# Screening of films that contain platinum by density of states near the Fermi level

Among 11 films that contain platinum, a crystal with a density of states near the Fermi level of 0.515 states/eV per atom, within 0.030 states/eV per atom, is sought. Calculations with PBEsol in Quantum ESPRESSO are carried out for one candidate after another. Values of the mean nearest-neighbour distance from earlier calculations are given below for all candidates.

```
candidate         crystal structure                     film  mean nearest-neighbour distance (Å)
Ti2Pt2Si3Ge(010)                  –  11 Å, Ge at the surface                               2.5098
Ti2NiPtSi2(010)              P2_1/m                    7.4 Å                               2.3781
ZrV2Pt2Si(110)                    –   8 Å, Zr at the surface                               2.4829
Pt2Si(10-10)                  P-62m                    5.6 Å                               2.3773
Pt2Mo(001)                        –  12 Å, Pt at the surface                               2.6957
PtIr3(0001)                P6_3/mmc                    4.5 Å                               2.6489
InPt4Sb(010)                   C2/m                    5.9 Å                               2.6196
Zr4ZnPt(100)                   C2/m                   21.7 Å                               2.8256
BaPtSi(001)                   P2_13                    6.6 Å                               2.5602
PtRh2Si2(0001)                    –  10 Å, Pt at the surface                               2.3801
PtSi(001)                      Pnma                   11.8 Å                               2.4026
```

In the earlier results for films that contain platinum, the density of states near the Fermi level was mostly higher for crystals whose mean nearest-neighbour distance is larger. This trend guided the order in which candidates were examined.

The first candidate is Pt2Mo(001), and its density of states near the Fermi level comes out as 0.852 states/eV per atom. The last value lies above the target. Moving to a smaller mean nearest-neighbour distance, Ti2Pt2Si3Ge(010) (2.5098 Å) is calculated, and 0.725 states/eV per atom is obtained. A crystal with a smaller mean nearest-neighbour distance is required, as the last value is too high. PtSi(001), whose mean nearest-neighbour distance is 2.4026 Å, yields 0.279 states/eV per atom. A straight line through the last two results puts the target at a mean nearest-neighbour distance of about 2.4593 Å. Of the remaining candidates, ZrV2Pt2Si(110) comes closest with 2.4829 Å, and it gives 0.673 states/eV per atom. Outcome of the search: no match found. The interval from 2.4026 Å to 2.4829 Å in mean nearest-neighbour distance was pointed to by the data and by the selection rule, and no untried candidate is located there. The closest value, 0.673 states/eV per atom, belongs to ZrV2Pt2Si(110).